Calculations with PBEsol+D3, performed in GPAW, were used to establish at which pressure the minimum direct gap of AlInAs2 (P-4m2) came to 0.776 eV within a tolerance of 0.009 eV. Only the settings 0, 0.5, 1 and 2 GPa were accessible to the calculations.

The search began at 2 GPa, where the result was 0.944 eV. Because the opening run sat at an extreme of the range and its result exceeded the target, the search continued from the one side left open. Setting 1 GPa was tried next and yielded 0.859 eV. A linear estimate put the target at approximately 0.02 GPa. The closest setting that could be used was 0 GPa, where the result was 0.770 eV. The value was within the tolerance, so the search concluded after three runs.

The runs described above are listed below in the order in which they were made.

\begin{tabular}{lr}
\hline
pressure (GPa) & minimum direct gap (eV) \\
\hline
2 & 0.944 \\
1 & 0.859 \\
0 & 0.770 \\
\hline
\end{tabular}